At which biaxial strain in the (0001) plane does the minimum direct gap of TiMnO3 (R-3) come to 1.14 eV, within 0.02 eV? RPBE calculations in Quantum ESPRESSO 7.5 were used to find out. Before these calculations, all structures were relaxed with PBEsol. Only the settings -4.5, -3, -1.5 and 0 % were available for runs.

The first run, at -1.5 %, gave 1.24 eV.

The result exceeded the target, and a single run did not show which way to go. A second run at -3 % gave 1.14 eV. The result met the target of 1.14 eV within the tolerance, so no further runs were made.